I want the share of Al replaced by Pb that brings the maximum gap near the Fermi level of Al5GaAs6 (Cm) to 1.845 eV, within 0.080 eV, and I find it through r2SCAN calculations in VASP. Only the following settings can be used for a run: 0, 6.67, 10 and 20 %.

My first run is at 20 % and gives 0.280 eV. Because the first run, at the end of the range, gave a value that was too low, I could only move in one direction. I chose 10 % and obtained 0.589 eV. Moving the same way again, I run at 0 %, since the last step did not go far enough. The result is 1.851 eV. The value is within the tolerance, which completes the search in three runs. An interpolation between the runs puts the exact value of 1.845 eV at about 0.05 %.